## Biaxial strain in the (001) plane and the Fermi velocity of ScH2 (fluorite)

This section asks one question. What biaxial strain in the (001) plane gives ScH2 (fluorite) a Fermi velocity of 5.62 ×10⁵ m/s, within 0.01 ×10⁵ m/s? Runs with PBEsol in SIESTA 5.4.2 settle it. The calculations can be done at 0, +1, +2 and +3 % only.

The search begins at 0 %, with a result of 5.67 ×10⁵ m/s. The search started from an extreme setting. That run gave a value that was too high. All remaining settings therefore lie on one side. The next choice was +2 %, which gave 5.56 ×10⁵ m/s. Drawing a straight line through the last two results gives about +0.9 %. The run at +1 %, the nearest setting, yields 5.62 ×10⁵ m/s. This matches the target within the tolerance, so the search ends after three runs.

Each run is listed in the table below, in sequence.

```
strain (%)	mean Fermi velocity (×10⁵ m/s)
0	5.67
2	5.56
1	5.62
```